Search for the strain along [010] under uniaxial stress that gives ZnCd2SeS2 (Imm2) the wanted volume per atom

The aim is to find the strain along [010] under uniaxial stress at which ZnCd2SeS2 (Imm2) has a volume per atom of 23.839 Å³ (within 0.020 Å³), using PBEsol calculations carried out with VASP. Runs are restricted to -3.6, -2.4, -1.2 and 0 %.

A value of 23.894 Å³ is obtained in the first run, at 0 %. Because stretching a crystal usually gives it more volume, a result that is too high points to -2.4 % as the next setting. That run gives 23.697 Å³.

A linear estimate from the last two points puts the target near -0.7 %, so the next run is at -1.2 %, the closest available setting. It yields 23.799 Å³. Between the adjacent settings -1.2 % and 0 % the results enclose 23.839 Å³ without either lying within the tolerance. A linear estimate between them gives about -0.7 %. The closest of the computed results is 23.799 Å³, obtained for -1.2 %.